Selecting among crystals of space group Cm by bulk modulus

Among 12 crystals of space group Cm, we look for one with a bulk modulus of 134.5 GPa, to within 4.0 GPa. Candidates are calculated one after another with PET-OMAD-S in UPET 0.3.1.

Earlier calculations give the volume per atom of each candidate:

| candidate | volume per atom (Å³) |
|---|---|
| Si6SnC3 | 13.735 |
| Al2InAsP2 | 22.750 |
| AlGa2In3P6 | 22.747 |
| Bi3SbTe5Se | 32.176 |
| Al4Ga2Sb3As3 | 25.714 |
| Ga4SbAs2P | 23.353 |
| Sc4InB2N7 | 11.356 |
| Mg4TeSe2S | 26.765 |
| TaNb3Bi2As2 | 19.756 |
| Cd4Se3S | 27.270 |
| Au2HgSnSe3S | 25.536 |
| MgHg3Se2S2 | 26.278 |

For crystals of space group Cm, earlier results link volume per atom and bulk modulus: where the volume per atom is larger, the bulk modulus is mostly lower. This trend guides the choice. The calculation for Cd4Se3S, the first candidate, gives 52.8 GPa. The value falls short of the target. A crystal with a smaller volume per atom is next, Si6SnC3 with 13.735 Å³, and it gives 124.6 GPa. From a straight line through the two latest results, the target lies at a volume per atom of roughly 11.869 Å³. We take Sc4InB2N7, with 11.356 Å³, and obtain 134.3 GPa. Its value matches the target of 134.5 GPa within the tolerance, so this is the crystal we were looking for.